We have 12 lead-doped crystals that contain carbon and want one whose change in volume per atom is 0.6 %, give or take 0.1 %. The change in volume per atom is calculated with VASP at the r2SCAN level, one crystal at a time.

Earlier calculations provide the following values of the distance to the site's neighbours for the candidates.

| candidate | crystal structure | defect | mean distance to neighbours (Å) |
|---|---|---|---|
| HfTi2CN2 | Imm2 | Pb-doped, cell of 30 atoms | 2.365 |
| Zr2Hf2C3N | R-3m | Pb-doped, cell of 32 atoms | 2.464 |
| NbAlWC | P6_3mc | Pb-doped, cell of 32 atoms | 2.983 |
| Hf2Ta3NbC6 | P2/m | Pb-doped, cell of 24 atoms | 2.398 |
| V2AlC | P6_3/mmc | Pb-doped, cell of 32 atoms | 2.852 |
| Ti5C2N3 | C2/m | Pb-doped, cell of 30 atoms | 2.284 |
| Nb2SnC | P6_3/mmc | Pb-doped, cell of 32 atoms | 3.145 |
| HfTiCN | R3m | Pb-doped, cell of 28 atoms | 2.434 |
| Ta2GaC | P6_3/mmc | Pb-doped, cell of 32 atoms | 3.013 |
| Hf2Ta2NbC5 | R3m | Pb-doped, cell of 30 atoms | 2.387 |
| Si6GeC5 | P31m | Pb-doped, cell of 36 atoms | 2.262 |
| TiMoC2 | R-3m | Pb-doped, cell of 28 atoms | 2.317 |

In earlier results for lead-doped crystals that contain carbon, the distance to the site's neighbours and the change in volume per atom mostly move in opposite directions, with a larger distance to the site's neighbours going with a smaller change in volume per atom. This tells us which candidate to pick.

Our first calculation is for Pb-doped Ta2GaC, and it gives 1.8 %.

That is too high, so we pick a crystal with a larger distance to the site's neighbours: Pb-doped Nb2SnC, whose distance to the site's neighbours is 3.145 Å. It gives 0.6 %.

The result is near enough to 0.6 %, and this crystal is the one we wanted.